I tried to determine the biaxial strain in the (11-20) plane at which Y (hcp) reaches an in-plane stress of 0.96 GPa, allowing a deviation of 0.10 GPa. All runs were done with PBE in CP2K. My calculations are limited to the settings -1.5, -0.75, +0.75 and +1.5 %.

At +0.75 %, where I began, the value came out as 0.63 GPa.

The value so far was too low. Since more stretching needs more tensile stress, I moved to +1.5 %, which gave 1.24 GPa.

Neither +0.75 % nor +1.5 % gives a result within the tolerance of the target, although the target of 0.96 GPa lies between their results and the two settings are neighbours. The best I could get was 1.24 GPa with +1.5 %. A straight line between the two results reaches the target at roughly +1.16 %.